# Locating the share of Al replaced by Ga that gives AlN (rock salt) a chosen band gap

The aim is to find the share of Al replaced by Ga at which the band gap of AlN (rock salt) reaches 0.98 eV, to within 0.10 eV. Calculations with r2SCAN in GPAW 26.7.0 are used for this. The available settings are limited to 0, 25, 50, 75 and 100 %.

The search starts at 25 %, which gives 2.48 eV.

The value is too high. With only one run the direction is unknown, so a second run follows at 75 %, giving 1.35 eV.

A straight line through the last two runs reaches the target at about 91 %. The nearest available setting is 100 %, which gives 1.05 eV.

The result is close enough to the target, and no further runs are needed.